**Determination of the strain along [010] under uniaxial stress at which AlGa3AsP3 (Cm) attains a specified transverse strain**

The aim is a transverse strain of 0.40 % (tolerance 0.08 %) for AlGa3AsP3 (Cm), to be reached by adjusting the strain along [010] under uniaxial stress. All runs are carried out with MACE at the MACE-MPA-0 level. Runs are limited to the following settings: -3, -1.5, +1.5 and +3 %.

A first calculation is made at +3 %, with the result −0.84 %. Because a crystal that is stretched in one direction usually shrinks across it, a value that is too low indicates on which side the search should continue. Accordingly, −1.5 % is tried next, and 0.40 % is obtained. Agreement with the target within the tolerance is reached, and the search is closed, two runs having been made.